We want to find the thickness of a film with (10-10) faces that brings the electron affinity of InSb (wurtzite) to 3.74 eV, give or take 0.02 eV, using PBE in Quantum ESPRESSO 7.5. Runs can be done at 4, 8.1, 12.1 and 16.2 Å, but not at any setting in between or beyond.

At 8.1 Å, the first result is 3.88 eV.

That is too high, and one run does not show which way to go, so a second run is made at 12.1 Å. It gives 4.05 eV.

The step made things worse, so the next run is at 4 Å, in the opposite direction, and gives 3.73 eV.

This result is close enough, so no further runs are needed.